## Which of the crystals of space group C2 that contain oxygen has the band gap we are after?

Using rSCAN in VASP 6.6.1, we look for a crystal with a band gap of 4.354 eV, within 0.100 eV, among 9 crystals of space group C2 that contain oxygen. The candidates are calculated one by one. The crystal structures had been relaxed with PBEsol before these calculations.

The table below lists the mean atomic mass of each candidate, which is already known.

| candidate | mean atomic mass (u) |
|---|---|
| SiGeO4 | 27.45 |
| Si2GeO6 | 24.98 |
| Si2SnO6 | 30.10 |
| ZrSi2O6 | 27.04 |
| SiGeSn2O8 | 38.84 |
| SnSiO4 | 35.13 |
| MgZn4CdO6 | 41.19 |
| Li2TaNbO6 | 38.37 |
| SiO2 | 20.03 |

We pick candidates with one trend in mind. In earlier results for crystals of space group C2 that contain oxygen, a higher mean atomic mass mostly came with a smaller band gap.

We start with ZrSi2O6. Its band gap is 5.803 eV. Too high. Next is SnSiO4, whose mean atomic mass is higher, at 35.13 u. Its result is 3.556 eV. Drawing a straight line through the last two points, we expect the target at a mean atomic mass of about 32.26 u. We pick Si2SnO6, whose mean atomic mass of 30.10 u is nearest, and get 3.990 eV. We need a higher result, which points to a lower mean atomic mass. SiGeO4, with 27.45 u, gives 4.766 eV. The search ends here without a hit. The rule that guided it, combined with what we computed, points to a mean atomic mass somewhere from 27.45 u to 30.10 u. There is no untried candidate in that interval, so we stop. For the record, the closest result was the one for Si2SnO6, at 3.990 eV.